We searched for the strain along [100] under uniaxial stress at which the band gap of Al2GaPN2 (P2_1) equals 4.09 eV to within 0.01 eV. All runs used GLLB-SC as implemented in GPAW. The crystal structures had been relaxed beforehand with a different method, PBE. No setting other than 0, +1, +2 and +3 % is accessible to the calculations.

The starting point was 0 %, which gave 4.21 eV. Starting at the limit of the range, the first run gave too high a value. The remaining settings all lie on one side of it. Of these, +1 % comes next. Its run gives 4.17 eV. A linear estimate from the last two runs places the target near +3.0 %. We used the nearest available setting, +3 %, and obtained 4.09 eV. This meets the tolerance. In total, the search required three runs.

A complete record of the runs, in the order in which they were made, is given in the table below.

```
strain (%),band gap (eV)
0,4.21
1,4.17
3,4.09
```